Memo: biaxial strain in the (0001) plane needed to reach a target mean nearest-neighbour distance for CdGeO3 (R-3c)

This memo reports a search for the biaxial strain in the (0001) plane at which CdGeO3 (R-3c) has a mean nearest-neighbour distance of 1.996 Å, to within 0.002 Å. All runs use PBEsol in GPAW 26.7.0. Only the following settings can be checked: -2, -1, 0, +1 and +2 %.

Starting at −2 % yields 1.950 Å.
So far the value is too low, and stretching a crystal usually moves its atoms apart. On that basis 0 % is next. Outcome: 1.972 Å.
The next setting comes from a straight line through the last two runs, which hits the target at roughly +2.2 %. Nearest available is +2 %, with 1.996 Å.
The result meets the target (1.996 Å) within tolerance. Search complete.